## Adjustment of biaxial strain in the (100) plane to set the band gap of BaCl2 (Pnma)

This section determines, by HSE06@PBE calculations in GPAW, the biaxial strain in the (100) plane that brings the band gap of BaCl2 (Pnma) to 6.37 eV within 0.01 eV. Crystal structures were relaxed beforehand with PBEsol. Only the settings -0.75, 0, +0.75 and +1.5 % can be computed.

Starting at 0 %, the result is 6.33 eV. Result below target, direction unknown. Second run at +0.75 %: 6.37 eV. The deviation from 6.37 eV is within the tolerance. The search is complete after two runs.